**A search among crystals that contain lithium for a given maximum zone-centre phonon frequency without LO shift**

Which of 11 crystals that contain lithium has a maximum zone-centre phonon frequency without LO shift of 1371.44 cm⁻¹, within 20.00 cm⁻¹? The maximum zone-centre phonon frequency without LO shift is calculated for one candidate at a time, with MACE-MPA-0 in MACE 0.3.16.

For each candidate, earlier calculations provide the volume per atom. These values are given in the table.

\begin{tabular}{lrr}
\hline
candidate & structure & volume per atom (Å³) \\
\hline
Li4HgRh2Pb & R3m & 16.3 \\
Li2CO3 & P6\_3/mcm & 8.5 \\
Li2Sc2SiGe3O12 & P1 & 12.3 \\
LiMgGa2Ge2 & P3m1 & 18.8 \\
LiHf2BiO6 & Fm-3m & 13.8 \\
LiHf2BiO6 & I-42m & 13.3 \\
Li2ZnO2 & P2\_1/c & 11.0 \\
Li2TaAsO6 & R-3 & 10.0 \\
LiMg & CsCl type & 20.3 \\
Li9Pb4 & P6\_3/mmc & 20.5 \\
Li2Nb2CdO7 & I4/mmm & 12.3 \\
\hline
\end{tabular}

Among crystals that contain lithium, a larger volume per atom mostly goes with a lower maximum zone-centre phonon frequency without LO shift. This follows from earlier results and guides the search.

Li2ZnO2 is the first candidate. It gives 617.04 cm⁻¹.

The value falls short of the target. Li2CO3, whose volume per atom is smaller at 8.5 Å³, is calculated next. It gives 1369.58 cm⁻¹.

This crystal meets the target. The search took two runs.